# Finding the biaxial strain in the (001) plane that gives Si3Ge4Sn2C (Imm2) the right density

Calculations with r2SCAN in VASP 6.6.1 are used to track down the biaxial strain in the (001) plane at which the density of Si3Ge4Sn2C (Imm2) comes to 4.74 g/cm³, allowing a margin of 0.01 g/cm³. Runs are available at -1, 0, +1 and +2 % and at no other settings.

Starting at 0 %, the calculation returns 4.85 g/cm³. So far the result is too high. Physics offers a guide here: stretching a crystal usually lowers its density. Following that hint, the next run uses +1 % and yields 4.79 g/cm³. A linear estimate from the last two runs points to roughly +1.8 %, so the next run uses the nearest available setting, +2 %, and yields 4.74 g/cm³. This result is close enough to the target of 4.74 g/cm³, and the search stops.

The table below lists every run described above, in the order in which it was carried out.

| strain (%) | density (g/cm³) |
|---|---|
| 0 | 4.85 |
| 1 | 4.79 |
| 2 | 4.74 |